Finding the biaxial strain in the (100) plane that gives InCuTe2 (C2/m) a chosen density

We seek the biaxial strain in the (100) plane at which InCuTe2 (C2/m) has a density of 7.40 g/cm³, to within 0.01 g/cm³, and we use PBE+D4 in CP2K 2026.2 to find it. The setting must come from the list -1, -0.5, 0, +0.5 and +1 %, as these are the only values at which a run is possible.

The search opens with a run at +0.5 %. It yields 7.31 g/cm³. So far the value is too low. Given that stretching a crystal usually lowers its density, the search turns to −0.5 %, where the calculation yields 7.37 g/cm³.

Drawing a straight line through the last two results, we expect the target at about −1.00 %. The nearest setting we can use is −1 %, which yields 7.40 g/cm³. Here the result reaches the target of 7.40 g/cm³ within the tolerance, and the search ends.